Which of 13 crystals of four elements has a volume per atom of 17.15 Å³, to within 0.80 Å³? The volume per atom is calculated with PBE in VASP 6.6.1, one candidate at a time. Below are the candidates and their already known mean atomic mass.

| candidate | structure | mean atomic mass (u) |
|---|---|---|
| Nd2MnGe2P | Pnnm | 86.61 |
| TaNb3As2P2 | Cm | 83.93 |
| Pb10TeSeS8 | P-1 | 126.75 |
| K2NiAgF6 | Fm-3m | 35.87 |
| MnCu2GeS4 | Pmn2_1 | 47.86 |
| NaLiAl2S4 | P3m1 | 26.52 |
| Mg2Pb4SeS5 | P3m1 | 93.06 |
| Zr2TiSiO8 | C2/m | 32.20 |
| Mg4Ni6RhP6 | Im-3m | 43.42 |
| BaTiSO2 | Pm | 49.85 |
| NbVWO6 | Cm | 47.08 |
| Mg6Zn2Ni3Cu2 | I-43m | 44.60 |
| Ge4BiSb3Te10 | Pm | 118.93 |

Earlier results suggest a rule for crystals of four elements. Those with a higher mean atomic mass mostly show a larger volume per atom, and the next candidate is picked accordingly. Starting with Pb10TeSeS8, the result is 28.21 Å³. Since the value is too high, Nd2MnGe2P is chosen for its lower mean atomic mass of 86.61 u. Its result is 21.17 Å³. Above the target, so the search moves to a lower mean atomic mass. TaNb3As2P2, with 83.93 u, gives 16.81 Å³. TaNb3As2P2 gives 16.81 Å³, close enough to 17.15 Å³, after three runs in all.